We search for the biaxial strain in the (001) plane that brings the volume per atom of NiAg2Sn (Pmm2) to 17.52 Å³, within 0.03 Å³, using SevenNet-l3i5 calculations in SevenNet 0.13.0. Runs can be made at 0, +1.5, +3 and +4.5 % and at no other settings.

A first run at 0 % gives 17.15 Å³. The result so far is too low. The search continues on the side indicated by the fact that stretching a crystal usually gives it more volume, with +1.5 % giving 17.31 Å³. The last two runs, joined by a straight line, point to about +3.5 %. The nearest setting, +3 %, gives 17.51 Å³. This lies within the tolerance, and the search is complete.